Using PET-OMat-S in UPET 0.3.1, I searched for the share of Ge replaced by Si at which LiFe6Ge4 (R-3m) has a density of 6.815 g/cm³, with a tolerance of 0.080 g/cm³. Only a fixed set of settings was available for the calculations, namely 0, 25, 50, 75 and 100 %, so the answer has to be one of these.

Starting at 0 % gives a value of 7.384 g/cm³. The first run used the setting at one end of the available range, and the value it gave was too high. This meant that only the settings on one side of it were left to try, so the next run used 25 %, which gave 7.035 g/cm³.

The last two runs, joined by a straight line, point to about 41 %. At 50 %, the closest setting to that, the value is 6.656 g/cm³. Although 6.815 g/cm³ falls between the results for the adjacent settings 25 % and 50 %, neither result is within the tolerance, so no suitable setting was found. The best available is 50 %, which gives 6.656 g/cm³. A linear estimate between the two places the target at about 40 %.